Progress on finding a wanted ionisation energy among films with (11-20) faces

Among 13 films with (11-20) faces, we look for an ionisation energy of 4.88 eV within 0.06 eV, running PBE calculations in SIESTA 5.4.2 for one candidate at a time.

Earlier calculations give the band gap for each candidate, as the table lists.

```
candidate	crystal structure	film	band gap (eV)
In2AsP(11-20)	R3m	4.3 Å	1.8
GaIn3As4(11-20)	R3m	8.6 Å	1.0
Mg2ZnCdO4(11-20)	P3m1	6.7 Å	1.8
MgSiN2(11-20)	P3m1	6.2 Å	1.8
Mg4CdS5(11-20)	R3m	6.1 Å	2.8
Si2GeC(11-20)	P3m1	7.1 Å	0.4
MgZn2CdS4(11-20)	P3m1	6.0 Å	2.7
ZnO(11-20)	wurtzite	8.2 Å	1.6
SnPbSeS(11-20)	R3m	8.5 Å	1.1
Li2TaNbO6(11-20)	R-3	10.4 Å	3.1
GaInAs2(11-20)	R3m	6.3 Å	0.5
ZnHg4Se5(11-20)	R3m	8.7 Å	1.0
GaInSb2(11-20)	R3m	4.5 Å	1.1
```

Earlier results for films with (11-20) faces show that those with a larger band gap mostly have a higher ionisation energy, and this guides the choice.

We start with ZnHg4Se5(11-20), which gives 5.51 eV. Too high. We therefore turn to Si2GeC(11-20), whose band gap is smaller at 0.4 eV, and obtain 4.62 eV. A linear estimate from the last two results suggests a band gap of roughly 0.6 eV. The closest remaining candidate is GaInAs2(11-20), with 0.5 eV, whose calculation yielded 4.89 eV. This is the crystal in question, and the search ends after three runs.